# Finding the strain along [100] under uniaxial stress that gives HfO2 (Pca2_1) a desired static permittivity

The question addressed here is at which strain along [100] under uniaxial stress the static permittivity of HfO2 (Pca2_1) reaches 21.0, within 0.1, and it is answered by PBEsol calculations in VASP 6.6.1. Calculations are available only at -2, -1, 0, +1 and +2 %, so the answer can be given only in terms of these settings.

The first setting tried is 0 %, which gives 21.4. This is too high, and a single run does not show in which direction the setting should move, so a second run is made at -1 %, giving 21.1. The result is thus within the tolerance, which concludes the search after two runs.